The mean nearest-neighbour distance of SiGeO4 (Cmmm) depends on the strain along [100] under uniaxial stress. The aim is a value of 1.8201 Å, within 0.0010 Å. The runs use rigid-ion Morse in LAMMPS. Calculations are available only at -1.5, -0.75, 0, +0.75 and +1.5 %.

Run 1 is at +0.75 % and gives 1.8419 Å.

A result that is too high calls for a change of setting. The change is chosen because stretching a crystal usually moves its atoms apart. −0.75 % is taken next. It yields 1.8273 Å.

The straight line through the last two points gives −1.49 %. The nearest possible setting is −1.5 %. There the value is 1.8204 Å.

The result at −1.5 %, 1.8204 Å, meets the target. No further run is needed.